For Au2S (Pn-3m), the pressure is varied until the mean nearest-neighbour distance comes to 2.284 Å, within 0.002 Å. The calculations use PET-MAD-S 1.6 in UPET. Only the settings 0, 1, 2 and 4 GPa are available for runs.

Run 1, at 0 GPa: 2.295 Å.

The search moves to 2 GPa, because the value is too high and pressure usually brings the atoms closer together. At 2 GPa the result is 2.274 Å.

A straight line through the last two runs reaches the target at about 1.0 GPa. The nearest available setting is 1 GPa, which gives 2.284 Å.

This is within the tolerance, and the search ends after three runs.